Among 9 crystals of space group Amm2, we seek one with a maximum atomic spin moment of 1.82 μB ± 0.06 μB, computing candidates in turn with PBE using the unnamed code. From earlier calculations, the candidates have the following densities of states near the Fermi level:

```
candidate    DOS within 0.2 eV of the Fermi level (states/eV per atom)
BaSrRu2O6                                                          0.6
VMoO5                                                              0.4
VFeB2                                                              0.5
Mn5FeSn2                                                           0.8
Zr3RuW2Si3                                                         0.6
Mg2ZnCuO4                                                          0.5
Co3PtSi2Ge2                                                        0.6
Fe3CoAuPd                                                          0.7
Co9Cu                                                              0.8
```

Guided by earlier results, in which crystals of space group Amm2 with a higher density of states near the Fermi level mostly show a larger maximum atomic spin moment, the search proceeds accordingly.

1. Co3PtSi2Ge2 is tried first, with a maximum atomic spin moment of 0.50 μB.
2. The result falls short of the target. Next is Mn5FeSn2, with a higher density of states near the Fermi level of 0.8 states/eV per atom, which yields 1.78 μB.

After two runs, Mn5FeSn2 gives 1.78 μB and meets the target.